# Ga4InSb5 (R3m): setting the strain normal to the plane by biaxial strain in the (0001) plane

The task is to find the biaxial strain in the (0001) plane at which the strain normal to the plane of Ga4InSb5 (R3m) reaches 1.0 %, within 0.1 %. We answer this with PET-OMat-S calculations in UPET 0.3.1. You can pick from -2, -1, +1 and +2 %, and no other settings are possible for the runs.

The first setting is +2 %, which gives -0.9 %. The result so far is too low. Since a crystal that is stretched in a plane usually gets thinner across it, the next run uses +1 %, which gives -0.4 %. A straight line through the last two runs reaches the target at about -1.8 %. The nearest setting available is -2 %, which gives 1.0 %. This value is close enough to the target, and we stop after three runs.